At what pressure does the Fermi velocity of TaB2 (P6/mmm) reach 8.912 ×10⁵ m/s, within 0.020 ×10⁵ m/s? This is determined by calculations with PBEsol in VASP. The runs are restricted to the settings 0, 3, 6 and 9 GPa. Intermediate values cannot be computed.

The initial run at 0 GPa gives a value of 8.793 ×10⁵ m/s. Since the first run was made at an extreme setting and returned a value that was too low, the search can continue in one direction only. The next run used 3 GPa and gave 8.901 ×10⁵ m/s. The result lies within the tolerance of the target value, so the search is complete after two runs.